Which of these 10 crystals of space group C2/m that contain nickel has a transverse speed of sound of 3.128 km/s, within 0.030 km/s? We find out by running MACE-MPA-0 in MACE on one candidate at a time.

Earlier calculations tell us the volume per atom of all the candidates. Let us write them down.

```
candidate   volume per atom (Å³)
CoNi2Pt                   12.322
Fe4NiPtIr2                13.121
Mg4Ni3                    16.343
CoNiRu2Si8                14.065
Ni3Cu2Sn2                 16.241
Fe2Ni5                    11.235
Co3Ni3Pt2                 12.392
Co2NiPdSi8                13.825
Mn2ZnNi4Ge                12.135
Co4Ni                     10.934
```

We lean on a trend from earlier results. In crystals of space group C2/m that contain nickel, the ones with a larger volume per atom mostly show a lower transverse speed of sound, and that tells us where to look.

1. First up is Fe4NiPtIr2. It comes out at 2.621 km/s.
2. The result is below the target, so we go for a smaller volume per atom. With Fe2Ni5, at 11.235 Å³, we get 3.139 km/s.

That is the one we want, so we stop the search after two runs.